### Candidate search for a given band gap among crystals of three elements

Target: a band gap of 1.11 eV, within 0.20 eV, among 13 crystals of three elements. Candidates are calculated one at a time with revPBE+D3(BJ) in Quantum ESPRESSO. All crystal structures come from a prior relaxation with PBE. Known mean atomic mass for all candidates:

| candidate | structure | mean atomic mass (u) |
|---|---|---|
| CdSiO3 | R32 | 37.7 |
| GaBP2 | P-4m2 | 35.6 |
| Li2AgSb | Cmcm | 60.9 |
| ZnCd3Te4 | Cm | 114.1 |
| Ga4In3As7 | R3m | 82.0 |
| MgSb2O6 | P4_2/mnm | 40.4 |
| In2CO | P3m1 | 64.4 |
| GaBiO4 | P3_121 | 57.1 |
| Ca3MgF8 | Cmmm | 24.7 |
| MgSiN2 | Pna2_1 | 20.1 |
| Al3InP4 | Amm2 | 40.0 |
| La2SO2 | P-3m1 | 68.4 |
| Cu2Ag3Au3 | P-4m2 | 130.2 |

Among crystals of three elements, a higher mean atomic mass mostly goes with a smaller band gap, according to earlier results. The search uses this. The search begins with Ga4In3As7, which gives 0.00 eV. Below target. In2CO, whose mean atomic mass is lower at 64.4 u, gives 0.00 eV. The value is too low. Al3InP4, with a lower mean atomic mass of 40.0 u, comes next and gives 1.50 eV. From a straight line through the last two points, the target corresponds to a mean atomic mass of about 46.3 u. MgSb2O6, at 40.4 u, comes nearest among those left and yields 1.17 eV. This crystal matches the target of 1.11 eV. The search ends after four runs.